### Determination of the biaxial strain in the (010) plane that sets the band gap of HfTiO4 (Pmn2_1)

This search looks for the biaxial strain in the (010) plane that gives HfTiO4 (Pmn2_1) a band gap of 3.787 eV, allowing 0.008 eV. All runs are done in VASP with PBEsol. Runs are possible only at the following settings: -3.6, -2.4, -1.2 and 0 %.

At 0 %, the first calculation yields 3.429 eV. Because the starting setting lies at the edge of the range and its result is too low, the remaining settings all lie on one side. Of these, -2.4 % is run next and yields 3.784 eV. The result matches 3.787 eV within the tolerance. The search ends here.